**Which biaxial strain in its plane brings WS2 (single layer) to the target minimum optical phonon frequency?**

The aim is to find the biaxial strain in its plane at which WS2 (single layer) reaches a minimum optical phonon frequency of 293 cm⁻¹, to within 1 cm⁻¹. We use PBEsol calculations, run in CP2K. The settings we can compute are limited to -2, -1, 0, +1 and +2 %.

Our first run is at 0 % and gives 297 cm⁻¹. This is above the target, and one point is not enough to show which way to move. A second run at +1 % gives 294 cm⁻¹. This is close enough to the target of 293 cm⁻¹, and the search ends after two runs.